Target for this search: a minimum optical phonon frequency of 70.87 cm⁻¹, within 4.00 cm⁻¹, among 12 crystals with the wurtzite structure. The candidates are calculated one by one with PBEsol in VASP.

The table below lists the mean nearest-neighbour distance of the candidates, taken from previous calculations.

```
candidate	mean nearest-neighbour distance (Å)
InP	2.54
MgO	1.97
AgH	1.92
ZnO	1.97
BSb	2.26
PtGe	2.46
BeSe	2.22
GaN	1.94
LiF	1.86
CuH	1.71
GaAs	2.45
NiSe	2.27
```

For crystals with the wurtzite structure, previous results indicate that the minimum optical phonon frequency is mostly lower when the mean nearest-neighbour distance is larger. This is used to order the candidates. The first calculation, for PtGe, yielded 41.37 cm⁻¹. As the value is too low, the search moved to a smaller mean nearest-neighbour distance, choosing NiSe (2.27 Å). The calculation gave 59.81 cm⁻¹. Drawing a straight line through the previous two results pointed to a mean nearest-neighbour distance of about 2.16 Å. Among those left, BeSe (2.22 Å) was closest. Its result was 94.91 cm⁻¹. A linear estimate from the last two results placed the target at a mean nearest-neighbour distance of about 2.25 Å. The nearest candidate left was BSb (2.26 Å), which gave 88.12 cm⁻¹. The search ends here without a match. On the results so far and the rule that guided the search, the wanted crystal should have a mean nearest-neighbour distance between 2.26 Å and 2.27 Å, yet none of the untried candidates falls in that range. The closest result was that of NiSe, at 59.81 cm⁻¹.